Search over pressure for a target lattice parameter a of Cu4SiCO6 (C2)

The question addressed is at which pressure the lattice parameter a of Cu4SiCO6 (C2) reaches 5.7413 Å, within 0.0100 Å. This is answered by RPBE calculations in SIESTA. Only the settings 0, 2, 4 and 8 GPa are available for the runs.

A first run was made at 0 GPa, giving 5.9962 Å. The result so far is too high. Given that pressure usually shortens the lattice parameters, the appropriate next setting is 4 GPa, and the value obtained with it is 5.8281 Å. According to a straight line through the last two points, the target lies at about 6.1 GPa. A run at the nearest setting, 8 GPa, yielded 5.7407 Å. The value is accepted, since it falls within the tolerance of the target. The search ends after three runs.